At which strain along [010] under uniaxial stress does the density of states near the Fermi level of VSnSe4 (P2/m) reach 0.60 states/eV per atom, within 0.01 states/eV per atom? Calculations with LDA in SIESTA 5.4.2 answer this. Before these calculations, the structures had been relaxed with another method, rVV10. Calculations are available only at the following settings: -4.5, -3, -1.5 and 0 %.

A first run at 0 % yields 0.63 states/eV per atom. Since the first run already sat at one end of the range of settings and its value was too high, the remaining candidates all lie on one side of it. Of these, -3 % comes next, and it gives 0.57 states/eV per atom. A linear estimate from the last two runs puts the target at about -1.5 %. The nearest setting we can use is -1.5 %, and it gives 0.60 states/eV per atom. This is within the tolerance of the target, so the search ends here.